Finding the biaxial strain in the (110) plane at which SnO2 (rutile) reaches a target mean nearest-neighbour distance

Which biaxial strain in the (110) plane gives SnO2 (rutile) a mean nearest-neighbour distance of 2.07 Å, within 0.01 Å? Runs with PBE in SIESTA 5.4.2 are carried out until this is settled. Calculations can be carried out only at the following settings: -2.4, -1.2, 0, +1.2 and +2.4 %.

At 0 %, the calculation yields 2.11 Å.

The value obtained so far is too high. Since stretching a crystal usually moves its atoms apart, the next run uses -2.4 %, which gives 2.07 Å.

With 2.07 Å at -2.4 %, the target is met.